# A search for a given longitudinal speed of sound among crystals that contain strontium

In this exercise, the longitudinal speed of sound of 10 crystals that contain strontium is calculated one at a time with SevenNet-l3i5 in SevenNet 0.13.0 until one comes within 0.09 km/s of 2.30 km/s. Each candidate's mean atomic mass is given below. It does not need to be calculated:

```
candidate             mean atomic mass (u)
BaSrCuO3 (Imm2)                      56.08
Sr3MgNb2O9 (P-3m1)                   41.13
BaSrHf2O6 (Pmc2_1)                   67.79
Sr2Cu2SeSF2 (P4mm)                   56.42
Sr3LiTaO6 (R-3c)                     49.70
Sr2Ti2O5 (P4/mmm)                    39.00
Sr2CdSi2O7 (P-42_1m)                 37.98
SrIr2PbO6 (Pmn2_1)                   77.53
BaSrTiSnO6 (Pmm2)                    48.75
SrTl (CsCl type)                    146.00
```

The choice is guided by earlier results for crystals that contain strontium, where a lower longitudinal speed of sound is mostly found together with a higher mean atomic mass.

As a first candidate, BaSrHf2O6 gives 5.94 km/s. The result is too high, so the search moves to a higher mean atomic mass. For SrTl, with 146.00 u, the value is 2.31 km/s. Here the search ends, since this is the crystal we wanted.